# A screen of crystals that contain manganese for a chosen transverse speed of sound

Among 16 crystals that contain manganese, we look for a transverse speed of sound of 2.3 km/s within 0.1 km/s. Candidates are run one after another with PET-OMat-S in UPET.

Each candidate's mean atomic mass is known beforehand and given below.

```
candidate           mean atomic mass (u)
Mn2Fe2N (Cmmm)                     47.11
MnFe3Pd4 (I4/mmm)                  81.02
Mn4GaCo2Si (P-4m2)                 54.43
Hf3Mn (P4/mmm)                    147.60
Li2V3MnO8 (R3m)                    24.97
Nb2MnFe (P4/mmm)                   74.15
MnPt (P4/mmm)                     125.01
Ba2MnHgO4 (P4/mmm)                 74.27
MgMn6Ge5Sn (P-6m2)                 64.29
Nb2MnGe (Ama2)                     78.34
Mn2AlP (P2_1)                      41.96
MnCo2Pt (Pmm2)                     91.97
Mn2CoNi (P4/mmm)                   56.88
MnNiPt (P3m1)                     102.90
MnPtS2 (C2/m)                      78.53
Mn3Pd3AsP2 (P-6)                   68.99
```

Earlier results for crystals that contain manganese show that those with a higher mean atomic mass mostly have a lower transverse speed of sound. This guides the choice of candidates.

The first candidate is Nb2MnGe, with a transverse speed of sound of 3.0 km/s.

The value lies above the target. Next is MnNiPt, whose mean atomic mass of 102.90 u is higher, and it gives 2.1 km/s.

A straight line through the last two results puts the target at a mean atomic mass of about 97.44 u. Of the candidates left, MnCo2Pt comes nearest with 91.97 u, and it gives 2.3 km/s.

With this result, the crystal that was looked for is found after three runs.